# Step by step: reaching a chosen volume per atom in Zr3Hf3O2 (C2) by changing the biaxial strain in the (001) plane

We want to find the biaxial strain in the (001) plane at which Zr3Hf3O2 (C2) has a volume per atom of 18.089 Å³, allowing 0.040 Å³ either way. Each run is a calculation with SevenNet-l3i5 in SevenNet 0.13.0. Runs are available at -2, -1, 0, +1 and +2 % and at no other settings.

Our starting point is −2 %, which gives 17.562 Å³. Our current value is too low. Because stretching a crystal usually gives it more volume, the next run uses 0 %, and the result is 17.925 Å³. The straight line through our last two points crosses the target near +0.9 %. Running at +1 %, the closest setting, gives 18.098 Å³. This lies within the tolerance, so we are done.